The biaxial strain in the (0001) plane is varied until the density of GaInTeSe (R3m) equals 5.544 g/cm³ to within 0.010 g/cm³. Each run is a calculation with PBE+D3(BJ) in VASP. Runs can be carried out at -3, -2, -1 and 0 % only.

Starting at 0 %, the value obtained is 5.480 g/cm³. The present value is too low. As stretching a crystal usually lowers its density, the appropriate next setting is -1 %. The calculation at this setting gives 5.548 g/cm³. The result matches the target within the tolerance, and the workflow stops after two runs.